We want the strain along [100] under uniaxial stress at which Al2Ga3As5 (I-4m2) has a volume per atom of 23.20 Å³. A deviation of up to 0.02 Å³ is acceptable. The calculations use GFN1-xTB in tblite. Only the settings -1.5, 0, +1.5 and +3 % are open to us.

We begin at 0 %. The result is 23.07 Å³. At this point the value is too low. A known fact helps here: stretching a crystal usually gives it more volume. It points the search toward +3 %. The value for +3 % is 23.33 Å³.

A linear estimate from the last two runs points to about +1.5 %. The closest setting we can use is +1.5 %. The result there is 23.21 Å³. That result is close enough to the target of 23.20 Å³. The search stops here.